Using UPET with PET-OMat-S+D3(BJ), I determine which of 9 crystals that contain tin has a volume per atom of 13.316 Å³, to within 1.000 Å³, by calculating one candidate after another. The candidates and their known mean atomic masses:

| candidate | mean atomic mass (u) |
|---|---|
| Hf2TiSnS8 (Cm) | 65.0 |
| TiSn3SeS7 (Cm) | 58.9 |
| SnSeS (P2_1/m) | 76.6 |
| Rb2SnPbBr6 (P4/mmm) | 97.6 |
| Rb2CaSnIBr5 (Pmmm) | 85.6 |
| CdSnO2 (P4/nmm) | 65.8 |
| TiSnPb2O6 (I4/m) | 67.7 |
| Ge3Sn3N8 (R3) | 49.0 |
| GeSnS4 (P2/m) | 53.3 |

Among crystals that contain tin, a higher mean atomic mass has mostly gone with a larger volume per atom in earlier results. I let this guide my choice. I begin with Rb2CaSnIBr5 and obtain a volume per atom of 39.142 Å³. Too high. The next candidate has a lower mean atomic mass: GeSnS4 (53.3 u). The result is 21.398 Å³. Since the result exceeds the target, I choose Ge3Sn3N8, with a lower mean atomic mass of 49.0 u. It yields 13.239 Å³. The result is close enough to 13.316 Å³, so this crystal is my answer.